Search over biaxial strain in the (001) plane for a given maximum atomic spin moment of Mn3GaN (Pm-3m)

The question addressed here is which biaxial strain in the (001) plane gives Mn3GaN (Pm-3m) a maximum atomic spin moment of 2.83 μB, to within 0.01 μB. Runs are carried out with r2SCAN in VASP. The geometries used here are not relaxed with the same method as the properties. They come from an earlier relaxation with PBEsol. It should be borne in mind that the workflow permits runs at -0.8, 0, +0.8 and +1.6 % alone.

The first run, at 0 %, gives 2.87 μB. That is too high, but which way to go is not yet known from one run. A trial at +1.6 % gives 2.96 μB.

On a linear estimate from the two most recent runs, the target lies near −0.71 %. A run at −0.8 %, the nearest available setting, gives 2.83 μB. This falls within tolerance, so the search is complete after three runs.